**Finding a crystal with a set minimum direct gap among crystals that contain zinc**

Candidates: 11 crystals that contain zinc. Wanted: a minimum direct gap of 1.953 eV, allowing 0.100 eV. Each is calculated in turn with r2SCAN+D3(BJ) in GPAW 26.7.0.

The table gives the mean atomic mass of every candidate, already known before the search.

```
candidate,structure,mean atomic mass (u)
ZnSe,P4/nmm,72.18
ZnCdTe2,P-4m2,108.25
ZnS,P6_422,48.72
ZnH6C2,P2_1/c,10.61
Zn3CdCl8,R-3m,49.35
ZnSn7O8,Pmm2,64.02
ZnSn3O4,Pmm2,60.69
ZnCd3Se2S2,Cmm2,78.08
K2ZnSiH8,P3m1,14.98
ZnHgS2,P6_3mc,82.52
Zn2TeSe,P3m1,84.33
```

Guide for the search: among crystals that contain zinc, the mean atomic mass and the minimum direct gap have mostly moved in opposite directions in earlier results, a higher mean atomic mass going with a smaller minimum direct gap.

For K2ZnSiH8, taken first, the calculated minimum direct gap is 2.775 eV.

Result above target. Next candidate ZnS, whose mean atomic mass of 48.72 u is higher. It gives 2.494 eV.

Too high, so next a crystal with a higher mean atomic mass: ZnSn3O4 (mean atomic mass 60.69 u), which gives 1.896 eV.

This is the crystal sought (target 1.953 eV). Search stopped after three runs.